# The pressure at which ScAlGa2N4 (Pm) reaches a target band gap

To find the pressure for which the band gap of ScAlGa2N4 (Pm) is 2.964 eV (within 0.010 eV), I ran a series of PBEsol calculations in VASP 6.6.1. Only 0, 2, 4 and 6 GPa can be used as settings.

At 0 GPa, the first calculation yields 2.763 eV.

The value from the first run, taken at an end of the range, was too low. The settings left to try all lie on the same side of it. Of these, 4 GPa is next, with a result of 2.903 eV.

Drawing a straight line through the two most recent results puts the target at roughly 5.7 GPa. The nearest setting I can use is 6 GPa. It gives 2.968 eV.

That is close enough to the target of 2.964 eV, and no further runs were needed.